Here is our question. At which strain along [001] under uniaxial stress does the volume per atom of Cu5Au3Sn8 (Pm) reach 19.951 Å³, within 0.010 Å³? We answer it with PBEsol calculations in the unnamed plane-wave code. Keep in mind that only a few settings are available. They are 0, +1, +2 and +3 %.

The first run is at 0 %. It gives 19.855 Å³. The current value is too low. Here the physics helps, since stretching a crystal usually gives it more volume. The next setting is therefore +2 %. It gives 20.045 Å³. Draw a straight line through the last two runs. It reaches the target at about +1.0 %. The nearest available setting is +1 %, which gives 19.948 Å³. The result is close enough to the target of 19.951 Å³. We can stop the search now.